The task is to find, among 11 cadmium vacancies in crystals that contain sulfur, one whose defect formation energy is 2.86 eV, within 0.06 eV. I calculate candidates one by one with PBE in VASP 6.6.1.

Earlier calculations give the maximum shift of a host atom for each candidate, listed below.

| candidate | crystal structure | defect | max. shift of a host atom (Å) |
|---|---|---|---|
| Zn2Cd4Se3S3 | P3m1 | Cd vacancy (site 4 of 4), cell of 35 atoms | 0.134 |
| Cd8Te6SeS | Pmm2 | Cd vacancy (next to 1 Se and 3 Te), cell of 31 atoms | 0.293 |
| Cd3TeSeS | Imm2 | Cd vacancy (next to 2 S and 2 Se), cell of 29 atoms | 0.195 |
| Cd4Se3S | P-43m | Cd vacancy, cell of 31 atoms | 0.187 |
| Cd4Hg2TeS5 | Cm | Cd vacancy (site 1 of 4), cell of 23 atoms | 0.206 |
| Cd6Te2SeS3 | P3m1 | Cd vacancy (site 5 of 6), cell of 35 atoms | 0.319 |
| Zn2Cd2TeS3 | Pmm2 | Cd vacancy (next to 2 S and 2 Te), cell of 31 atoms | 0.595 |
| CdZnS2 | P3m1 | Cd vacancy (site 3 of 4), cell of 47 atoms | 0.223 |
| MgZn2CdS4 | P3m1 | Cd vacancy, cell of 31 atoms | 0.180 |
| Cd5HgTe3S3 | Pm | Cd vacancy (site 2 of 5), cell of 23 atoms | 1.235 |
| CdS | I-4m2 | Cd vacancy, −0.5% biaxial strain in the (001) plane, cell of 31 atoms | 0.079 |

Earlier results for cadmium vacancies in crystals that contain sulfur show that those with a larger maximum shift of a host atom mostly have a lower defect formation energy, and I use that to guide the choice.

The Cd vacancy in Cd3TeSeS goes first, at 3.22 eV.

Since the result lies above the target, I pick the Cd vacancy in Cd6Te2SeS3, whose maximum shift of a host atom is larger at 0.319 Å. It gives 2.84 eV.

That is within the tolerance, so this is the crystal the search was for.